**Which pressure gives CrW3O12 (Cm) the required change in volume per atom**

r2SCAN calculations in VASP 6.6.1 locate the pressure that gives CrW3O12 (Cm) a change in volume per atom of −5.4 %, within 0.3 %. The setup permits calculations at 5, 10, 15 and 20 GPa and at no other settings.

The first run, at 5 GPa, gives −3.1 %. The search opens at the extreme end of the range, and the result there is too high. That leaves settings on one side only. We run 10 GPa next and obtain −5.5 %. This is close enough to −5.4 % to meet the tolerance, so no further runs follow.